**Crystals that contain nickel: selection of a candidate by longitudinal speed of sound**

The task is to identify which of 8 crystals that contain nickel has a longitudinal speed of sound of 4.82 km/s, within 0.04 km/s. The longitudinal speed of sound is calculated with MACE-MPA-0 in MACE 0.3.16, one candidate at a time. Earlier calculations provide the volume per atom for every candidate, as given in the following table.

<table>
<tr><th>candidate</th><th>structure</th><th>volume per atom (Å³)</th></tr>
<tr><td>Mn2NiPdSb2</td><td>R3m</td><td>18.74</td></tr>
<tr><td>MnNi2Pt</td><td>C2/m</td><td>12.94</td></tr>
<tr><td>Mn2Ni5</td><td>Immm</td><td>11.52</td></tr>
<tr><td>NiPdGe2</td><td>P4mm</td><td>14.76</td></tr>
<tr><td>NiPd</td><td>P4/nmm</td><td>13.27</td></tr>
<tr><td>FeNiSb</td><td>P-62m</td><td>15.25</td></tr>
<tr><td>Ni2Pd3PtSi3</td><td>Amm2</td><td>13.40</td></tr>
<tr><td>Ni2PdPt</td><td>R3m</td><td>13.49</td></tr>
</table>

Among crystals that contain nickel, a larger volume per atom has in earlier results mostly gone with a lower longitudinal speed of sound, and the selection is guided accordingly.

1. For Ni2Pd3PtSi3, the first candidate, the longitudinal speed of sound comes out as 5.11 km/s.
2. Since the result is too high, the search moves to a larger volume per atom. The candidate NiPdGe2, whose volume per atom is 14.76 Å³, gives 4.01 km/s.
3. The last two results, joined by a straight line, point to a volume per atom of about 13.76 Å³. Calculation for the nearest remaining candidate, Ni2PdPt with 13.49 Å³, returns 4.83 km/s.

It is thus the crystal that was sought, and the search ends here.